For BaBiBrO2 (I4mm), the goal is a mean nearest-neighbour distance of 2.534 Å within 0.001 Å, and the strain along [110] under uniaxial stress that gives it is sought through PET-OMAD-S calculations in UPET 0.3.1. Runs are possible at -2, -1, 0, +1 and +2 % only, so the answer has to be one of these settings.

Starting at -1 %, the calculation gives 2.536 Å. The value so far is too high. Since stretching a crystal usually moves its atoms apart, the next setting is -2 %, which gives 2.530 Å. The search ends without a match. Settings -2 % and -1 % are neighbours and their results bracket 2.534 Å, yet both fall outside the tolerance. Of the two, -1 % comes closest at 2.536 Å. Linear interpolation puts the target at about -1.3 %.